The task is to identify which of 12 crystals that contain germanium has a maximum zone-centre phonon frequency without LO shift of 195 cm⁻¹, within 20 cm⁻¹. The maximum zone-centre phonon frequency without LO shift is calculated with PET-OMat-S in UPET, one candidate at a time.

The candidates and their mean nearest-neighbour distance, as known from earlier calculations, are given in the table below.

```json
[
  {"candidate": "Na2PdGeO4 (P-3m1)", "mean nearest-neighbour distance (Å)": 2.122},
  {"candidate": "MnGe4Te3Se2 (I4mm)", "mean nearest-neighbour distance (Å)": 2.744},
  {"candidate": "GaGeN2 (P6_3/mmc)", "mean nearest-neighbour distance (Å)": 1.875},
  {"candidate": "Si2Ge5C3 (R3m)", "mean nearest-neighbour distance (Å)": 2.071},
  {"candidate": "Ti2TaRu3Ge3 (Amm2)", "mean nearest-neighbour distance (Å)": 2.549},
  {"candidate": "Ni4Pt4Si5Ge3 (Pm)", "mean nearest-neighbour distance (Å)": 2.378},
  {"candidate": "Cu2GeAsP (P4mm)", "mean nearest-neighbour distance (Å)": 2.497},
  {"candidate": "SiGe5N8 (F-43m)", "mean nearest-neighbour distance (Å)": 1.898},
  {"candidate": "Si7Ge5 (Cm)", "mean nearest-neighbour distance (Å)": 2.392},
  {"candidate": "Ge6SnSe7 (I4/mmm)", "mean nearest-neighbour distance (Å)": 2.667},
  {"candidate": "Ge3Te2Se (C2/m)", "mean nearest-neighbour distance (Å)": 2.900},
  {"candidate": "Ti2Nb3Ge3 (P6_3/mcm)", "mean nearest-neighbour distance (Å)": 2.640}
]
```

Among crystals that contain germanium, a larger mean nearest-neighbour distance has in earlier results mostly gone with a lower maximum zone-centre phonon frequency without LO shift, and the selection is guided accordingly.

Na2PdGeO4 is calculated first. Its maximum zone-centre phonon frequency without LO shift is 502 cm⁻¹. The value is above the target. A larger mean nearest-neighbour distance is therefore sought, and Ti2TaRu3Ge3 (2.549 Å) is calculated next, giving 308 cm⁻¹. According to a linear estimate based on the last two results, the target corresponds to a mean nearest-neighbour distance of about 2.798 Å. MnGe4Te3Se2, at 2.744 Å, is the closest candidate remaining and gives 180 cm⁻¹. The search among the crystals is therefore complete, with this crystal meeting the target of 195 cm⁻¹.